## Searching crystals that contain aluminium for a target elastic constant C33

We look among 10 crystals that contain aluminium for an elastic constant C33 of 399 GPa within 20 GPa, calculating one candidate after another with HSE06 in the unnamed plane-wave code.

Volume per atom for each candidate, from earlier calculations:

```
candidate            volume per atom (Å³)
Al4Co2RhRu (I4/mmm)                 12.16
Cr2Al (I4/mmm)                      12.20
Zr3Al3NiCu2 (P-62m)                 16.32
Al2CdTe4 (P-42m)                    32.84
AlIrO4 (I4_1md)                      9.63
Al3CuP2S2 (P-4m2)                   19.59
AlWN2 (P3m1)                        10.96
ScHfAl (P4/nmm)                     22.23
TiAl5Cu (P4/mmm)                    15.80
AlCu2Mo (P4/mmm)                    13.17
```

Guide: for crystals that contain aluminium, earlier results show a lower elastic constant C33 mostly where the volume per atom is larger.

The first candidate is Al3CuP2S2, with an elastic constant C33 of 117 GPa.

Below the target, so a smaller volume per atom is needed: AlIrO4, at 9.63 Å³, gives 504 GPa.

By a straight line through the last two results, the target lies at a volume per atom of about 12.33 Å³, so Cr2Al (12.20 Å³) is next: 309 GPa.

A straight line through the last two results puts the target at a volume per atom of about 11.01 Å³. Nearest among those left is AlWN2 (10.96 Å³), which gives 624 GPa.

Too high, hence Al4Co2RhRu, with volume per atom 12.16 Å³, which is larger. It gives 402 GPa.

This matches 399 GPa within the tolerance, so this crystal is the one looked for.